Which strain along [1-100] under uniaxial stress gives La2O3 (P-3m1) a transverse strain of −0.30 %? The tolerance is 0.06 %. Runs with r2SCAN+SOC in the unnamed code settle this. The permitted settings are -1.5, -0.75, +0.75 and +1.5 %. Runs at other settings are not possible.

Starting at −0.75 % gives a value of 0.33 %. It is known that a crystal that is stretched in one direction usually shrinks across it. The value reached so far is too high. The next run therefore uses +0.75 %. Its result is −0.31 %. The result matches the target of −0.30 % within the tolerance. The search stops after two runs.